Among 16 crystals of three elements, we want one with an effective hole mass of 0.727 mₑ, give or take 0.050 mₑ. The calculations use LDA (VWN) in FLEUR and treat one candidate per run. All structures were first relaxed with PBEsol and then used as they were. The following table gives the band gap for each candidate, as obtained in earlier calculations.

```json
[
  {"candidate": "Al2SbAs", "structure": "P-4m2", "band gap (eV)": 0.605},
  {"candidate": "SiSn3O8", "structure": "C2/m", "band gap (eV)": 1.327},
  {"candidate": "LiZnP", "structure": "half-Heusler", "band gap (eV)": 1.153},
  {"candidate": "ZnCd2S3", "structure": "P3m1", "band gap (eV)": 1.012},
  {"candidate": "KYTe2", "structure": "R-3m", "band gap (eV)": 1.095},
  {"candidate": "AlBi3O6", "structure": "R3", "band gap (eV)": 2.165},
  {"candidate": "ZnPbSe2", "structure": "P3m1", "band gap (eV)": 0.460},
  {"candidate": "HfNiGe", "structure": "half-Heusler", "band gap (eV)": 0.614},
  {"candidate": "Mg3Se2S", "structure": "P3m1", "band gap (eV)": 2.448},
  {"candidate": "ScInN2", "structure": "R-3m", "band gap (eV)": 1.784},
  {"candidate": "AlB2As3", "structure": "Imm2", "band gap (eV)": 0.382},
  {"candidate": "Al2InP3", "structure": "P3m1", "band gap (eV)": 1.171},
  {"candidate": "NbCu3S4", "structure": "P-43m", "band gap (eV)": 1.628},
  {"candidate": "ScInN2", "structure": "I4_1/amd", "band gap (eV)": 1.526},
  {"candidate": "GaInN2", "structure": "P3m1", "band gap (eV)": 0.369},
  {"candidate": "Ca2ZnN2", "structure": "I4/mmm", "band gap (eV)": 0.659}
]
```

The search is guided by a trend seen in earlier results for crystals of three elements. Those with a larger band gap mostly also have a larger effective hole mass.

First up is AlB2As3, with a result of 0.243 mₑ.

That is too low, so the next candidate has a larger band gap: LiZnP, with 1.153 eV. It gives 0.213 mₑ.

With LiZnP, the value moved away from the target instead of toward it. The band gap alone does not decide the outcome, and we continue. Since the value is too low, we pick AlBi3O6, whose band gap is larger at 2.165 eV. The calculation gives 1.617 mₑ.

A straight line through the last two results puts the target at a band gap of about 1.523 eV. Of the candidates left, ScInN2 (I4_1/amd) comes nearest (1.526 eV), and it gives 0.551 mₑ.

Drawing a straight line through the last two results, we expect the target near a band gap of 1.632 eV. The closest remaining candidate is NbCu3S4 at 1.628 eV, which gives 0.740 mₑ.

Its result is within the tolerance, so the search stops here with this crystal as the answer.